The aim is to locate the pressure for which AlIn2SbAs2 (P3m1) has a mean nearest-neighbour distance of 2.515 Å, accurate to 0.004 Å, and VASP calculations at the PBEsol level serve this purpose. In practice this question can only be addressed at 0, 2, 4 and 6 GPa, since these are the only settings at which runs are possible.

The first run, at 0 GPa, gives 2.584 Å. The result so far was too high, and since pressure usually brings the atoms closer together, the next run used 2 GPa, which gave 2.556 Å. A linear estimate based on the two latest runs gives roughly 4.9 GPa, and the calculation at the closest available setting, 4 GPa, returns 2.533 Å. Drawing a straight line through the last two points suggests roughly 5.6 GPa, so the run is made at the nearest setting, 6 GPa, which yields 2.512 Å. This value is within the tolerance of the target, so no further runs were needed, and the search was complete after four runs.